The task here is to pick out, from 10 crystals of the CsCl type, one with a maximum zone-centre phonon frequency without LO shift of 102 cm⁻¹ to within 6 cm⁻¹. The maximum zone-centre phonon frequency without LO shift is calculated one crystal after another, using PBEsol in VASP 6.6.1.

Here is the volume per atom for each candidate, taken from earlier calculations.

```json
[
  {"candidate": "InRu", "volume per atom (Å³)": 16.2},
  {"candidate": "CsBr", "volume per atom (Å³)": 38.3},
  {"candidate": "CsF", "volume per atom (Å³)": 23.2},
  {"candidate": "SrCd", "volume per atom (Å³)": 31.6},
  {"candidate": "TiIn", "volume per atom (Å³)": 18.6},
  {"candidate": "CsCl", "volume per atom (Å³)": 33.7},
  {"candidate": "FeNi", "volume per atom (Å³)": 11.0},
  {"candidate": "TiRu", "volume per atom (Å³)": 14.1},
  {"candidate": "IrPb", "volume per atom (Å³)": 18.8},
  {"candidate": "CsI", "volume per atom (Å³)": 45.9}
]
```

For crystals of the CsCl type, previous results show the maximum zone-centre phonon frequency without LO shift is mostly lower where the volume per atom is larger. We use this to pick the next candidate.

I started with TiIn, which gives a maximum zone-centre phonon frequency without LO shift of 218 cm⁻¹. Too high. Going to a larger volume per atom, I picked CsBr (38.3 Å³), which gives 69 cm⁻¹. A straight line through the last two results puts the target at a volume per atom of about 33.9 Å³. Among the remaining candidates, CsCl comes nearest, at 33.7 Å³. It gives 94 cm⁻¹. A linear estimate from the two most recent results suggests a volume per atom of approximately 32.2 Å³. The nearest remaining candidate is SrCd, with 31.6 Å³, which yields 106 cm⁻¹. That is the one. Finished after four runs.